Here the aim was a band gap of 1.8 eV, within 0.1 eV, among 15 crystals that contain oxygen. Each candidate was calculated in turn at the rSCAN level in VASP 6.6.1. Structural relaxation had been carried out beforehand with PBE+D3(BJ). Already known for all candidates, the mean atomic mass is shown below.

```json
[
  {"candidate": "AuHg3O2 (Pmma)", "mean atomic mass (u)": 138.5},
  {"candidate": "BPO4 (I222)", "mean atomic mass (u)": 17.6},
  {"candidate": "Sb3As5O12 (P1)", "mean atomic mass (u)": 46.6},
  {"candidate": "Sb3AsO6 (P2_1)", "mean atomic mass (u)": 53.6},
  {"candidate": "CdSn3O4 (Amm2)", "mean atomic mass (u)": 66.6},
  {"candidate": "SnO (Pmn2_1)", "mean atomic mass (u)": 67.4},
  {"candidate": "Al2HgSiO6 (P-3m1)", "mean atomic mass (u)": 37.9},
  {"candidate": "ZrMo2O8 (P-3m1)", "mean atomic mass (u)": 37.4},
  {"candidate": "Sb2O3 (P2_1/c)", "mean atomic mass (u)": 58.3},
  {"candidate": "Al2CdSiO6 (P-3m1)", "mean atomic mass (u)": 29.0},
  {"candidate": "WMoS2O2 (P-6m2)", "mean atomic mass (u)": 62.7},
  {"candidate": "AuHg3SO (Pmm2)", "mean atomic mass (u)": 141.1},
  {"candidate": "ZnSn3O4 (Amm2)", "mean atomic mass (u)": 60.7},
  {"candidate": "SbAsO3 (P2_1/c)", "mean atomic mass (u)": 48.9},
  {"candidate": "MgSnO2 (P4mm)", "mean atomic mass (u)": 43.8}
]
```

The choice of the next candidate was based on earlier results for crystals that contain oxygen, in which a higher mean atomic mass mostly accompanies a smaller band gap.

Starting with ZrMo2O8, we obtain a band gap of 3.5 eV.

With the value above the target, we turned to SnO, whose mean atomic mass is higher at 67.4 u, giving 1.6 eV.

Assuming a linear relation between the last two points, the target corresponds to a mean atomic mass of roughly 64.2 u. Among the candidates left, WMoS2O2 is closest at 62.7 u, and it yields 0.0 eV.

Contrary to expectation, WMoS2O2 brought the result further away. Other factors besides the mean atomic mass play a role, and the search goes on. Being too low, the value calls for a lower mean atomic mass. For MgSnO2, with 43.8 u, the result is 1.7 eV.

Since its value matches the target of 1.8 eV within the tolerance, this crystal is the one that was looked for.